Using PET-OMAD-S in UPET, I searched for the biaxial strain in the (001) plane at which the calculated strain normal to the plane of SiGeO4 (I4_1md) equals -1.0 % to within 0.1 %. Calculations can be carried out only at the following settings: -3, -1.5, +1.5 and +3 %.

The first run, at +3 %, gave -1.5 %.

Given that a crystal that is stretched in a plane usually gets thinner across it, and that the value so far was too low, the appropriate next setting was +1.5 %. At this setting I found -0.8 %.

Neither +1.5 % nor +3 % brought the result within the tolerance, although these adjacent settings bracket the target of -1.0 %. The best of the two is +1.5 %, at -0.8 %. By linear interpolation, the target would be met at approximately +1.9 %.